### Matching a set energy above the bulk within sheets that contain tungsten

Target: an energy above the bulk of 0.390 J/m², give or take 0.004 J/m². Candidates: 11 sheets that contain tungsten. Method: PET-OMat-S+D3(BJ) in UPET 0.3.1, one crystal per run.

For every candidate, the mean nearest-neighbour distance is available from earlier calculations. They are listed below.

| candidate | form | mean nearest-neighbour distance (Å) |
|---|---|---|
| W2Mo2Te3S5 | 2 layers | 2.4775 |
| WTeSe | single layer | 2.6076 |
| WMoSe3S | 4 layers | 2.4684 |
| WMoTe2S2 | single layer | 2.5067 |
| W2MoSe2S4 | 2 layers | 2.4304 |
| WMo2S6 | 2 layers | 2.4011 |
| WS3 | 2 layers | 2.2280 |
| WMoSe4 | single layer | 2.5329 |
| W2TeSe3 | 2 layers | 2.5688 |
| W3MoSeS7 | single layer | 2.4162 |
| W2MoS6 | single layer | 2.4061 |

Earlier results on sheets that contain tungsten link the two properties. Where the mean nearest-neighbour distance is larger, the energy above the bulk is mostly higher as well, and this guides which candidate to try.

W2TeSe3 first. Its energy above the bulk is 0.579 J/m². The result is above the target, so we move to a smaller mean nearest-neighbour distance. WS3 has 2.2280 Å and gives 0.388 J/m². So this is the crystal we were looking for.